Among 11 crystals that contain antimony, a crystal with a Young's modulus of 71 GPa within 4 GPa is sought. The Young's modulus is calculated for one candidate at a time, with PBEsol in the unnamed plane-wave code. The mean nearest-neighbour distance of each candidate is known from earlier calculations and is listed below.

| candidate | mean nearest-neighbour distance (Å) |
|---|---|
| KSbO2 (R-3m) | 2.46 |
| In2AuSb3 (Imm2) | 2.71 |
| InSb (zinc blende) | 2.82 |
| In6SbP5 (P3m1) | 2.57 |
| GaCdSbSe (R3m) | 2.56 |
| In7Au4Sb (P-43m) | 2.84 |
| Al4SbAsP2 (R3m) | 2.42 |
| NbAl2SbO8 (Cm) | 1.86 |
| AgSbS (Pnma) | 2.46 |
| Al6SbP5 (P3m1) | 2.39 |
| Sc4Pd3PtSb4 (P-43m) | 2.72 |

For crystals that contain antimony, earlier results indicate that the Young's modulus is mostly lower where the mean nearest-neighbour distance is larger. Candidates are chosen accordingly. For KSbO2, the first candidate, a Young's modulus of 100 GPa is obtained. With the result too high, In6SbP5 is calculated next, as its mean nearest-neighbour distance of 2.57 Å is larger. The value obtained is 72 GPa. The target of 71 GPa is met, so this is the crystal that was looked for.